### A wanted substitution energy sought among germanium-doped crystals

A substitution energy of 4.876 eV, to within 0.200 eV, is the aim of a search among 10 germanium-doped crystals. Candidates are calculated one at a time with HSE06 in VASP 6.6.1. Values of the change in volume per atom, obtained in earlier calculations, are given for each candidate in the following table.

```
candidate	crystal structure	defect	change in volume (%)
BaSi2	P4_332	Ge-doped, cell of 48 atoms	0.3
B	R-3m	Ge-doped, cell of 48 atoms	3.2
SiC	P3m1	Ge-doped, cell of 70 atoms	2.3
SiN2	Pa-3	Ge-doped, cell of 24 atoms	2.0
MgSe	zinc blende	Ge-doped, cell of 54 atoms	0.7
La2O3	P-3m1	Ge-doped, cell of 30 atoms	5.1
ZnS	P6_3mc	Ge-doped, cell of 32 atoms	2.9
Cu2HgSiTe4	I-42m	Ge-doped, cell of 40 atoms	0.3
SiS2	I-42d	Ge-doped, cell of 48 atoms	0.6
Zn2Si2As3P	C2	Ge-doped, cell of 32 atoms	1.1
```

Earlier results for germanium-doped crystals indicate that a larger change in volume per atom mostly comes with a higher substitution energy, and the candidates are chosen with this in mind.

For Ge-doped MgSe, taken first, the substitution energy is found to be 3.279 eV. As the value is too low, Ge-doped SiN2 is calculated next, its change in volume per atom being larger at 2.0 %. The result is 2.741 eV. The result for Ge-doped SiN2 moved away from the target, against the rule of thumb, so the change in volume per atom is not all that counts. The search is continued. As the value is too low, Ge-doped B is calculated next, its change in volume per atom being larger at 3.2 %. The result is 4.884 eV. With this result, the search is concluded. This crystal meets the target.